## Looking for a crystal with a chosen mean nearest-neighbour distance among crystals that contain ruthenium

My aim was to find a crystal among 17 crystals that contain ruthenium with a mean nearest-neighbour distance of 2.431 Å, allowing a deviation of 0.030 Å. Each candidate was calculated separately with PBEsol in VASP. Before calculating anything, I listed the known mean atomic mass of every candidate.

| candidate | structure | mean atomic mass (u) |
|---|---|---|
| Co2NiRu3 | Cmmm | 80 |
| HfRu3 | Cu3Au type | 120 |
| RuSbO3 | P4mm | 54 |
| NiPd3Ru2Si3 | Pm | 74 |
| TiNbCoRu | Imma | 75 |
| TiRuPb2O6 | I4/m | 66 |
| Al2CuPtRu2 | P-4m2 | 86 |
| TiTaAlRu | P4mm | 89 |
| TiPtRuSi2 | I-4m2 | 80 |
| NiCu2Ir2Ru3 | C222 | 109 |
| IrRu3 | Imm2 | 124 |
| LaRu4P12 | Im-3 | 54 |
| RhRu | C2/m | 102 |
| Ni3RhRu | Cm | 76 |
| Ag2Ru | antifluorite | 106 |
| Al8Cu3Ru | C222 | 42 |
| Ru6CN2 | P312 | 72 |

My choice was guided by a trend in earlier results for crystals that contain ruthenium: those with a higher mean atomic mass mostly also have a larger mean nearest-neighbour distance.

I started with Ru6CN2, which gave 2.037 Å. This was too low, so I chose a crystal with a higher mean atomic mass next: NiCu2Ir2Ru3, whose mean atomic mass is 109 u. It gave 2.597 Å. From a linear estimate based on the last two results, the target should lie near a mean atomic mass of 98 u. The closest remaining candidate was RhRu, at 102 u, which gave 2.644 Å. The result for RhRu moved away from the target, against the rule of thumb, so the mean atomic mass is clearly not all that matters. I continued the search anyway. To bring the result down, I went to TiPtRuSi2, which has a lower mean atomic mass (80 u). Its result was 2.441 Å. This crystal is the one I was looking for, so the search ended there.